**Selection from crystals of space group Cmmm that contain copper by longitudinal speed of sound**

Among 9 crystals of space group Cmmm that contain copper, a crystal with a longitudinal speed of sound of 5.23 km/s, within 0.07 km/s, was sought. The longitudinal speed of sound was calculated for one candidate at a time with PBEsol in the unnamed plane-wave code. Earlier calculations give the following values of the volume per atom for the candidates.

| candidate | volume per atom (Å³) |
|---|---|
| In3Ni2Cu | 17.117 |
| Al3CuRu2 | 13.041 |
| Nb3Cu | 16.058 |
| Ba2Cu3O5 | 14.615 |
| Cu3Rh | 12.015 |
| Ta2CuRu | 15.052 |
| Al4Ni3Cu | 11.979 |
| Nb2CuRu | 15.012 |
| CuRuMo2 | 13.852 |

Earlier results for crystals of space group Cmmm that contain copper show that those with a larger volume per atom mostly have a lower longitudinal speed of sound. This trend guided the choice of candidates.

The first candidate is CuRuMo2, with a longitudinal speed of sound of 6.25 km/s.

This is above the target, so a crystal with a larger volume per atom was chosen next: Nb3Cu, whose volume per atom is 16.058 Å³. It gives 5.25 km/s.

This crystal meets the criterion, and the search stops here.